At which biaxial strain in the (001) plane does Si5GeN8 (Pm) reach a strain normal to the plane of 1.2 %, within 0.2 %? We answer that by running PET-MAD-S 1.6 calculations in UPET 0.3.1. Keep in mind that the choices are -3, -1.5, +1.5 and +3 %. We can't do a run at any other setting.

The first run, at +3 %, gives -2.2 %.

We know that a crystal that is stretched in a plane usually gets thinner across it. With the current value too low, the sensible next step is -1.5 %, and that gives 1.1 %. This is close enough to 1.2 %, within the tolerance, so the search is done after two runs.